At which share of Ru replaced by Cu does the lattice parameter a of ScRu (CsCl type) reach 4.572 Å? A deviation of 0.003 Å is allowed. The runs use PBE in GPAW 26.7.0. The settings at which a calculation may be performed are restricted to 0, 33.3, 66.7 and 100 %.

A first calculation at 100 % gives 4.609 Å. The first value was too high. It came from a setting at the end of the range. Every other setting lies on the same side. We try 66.7 % and get 4.573 Å. This is within the tolerance. The search ends here.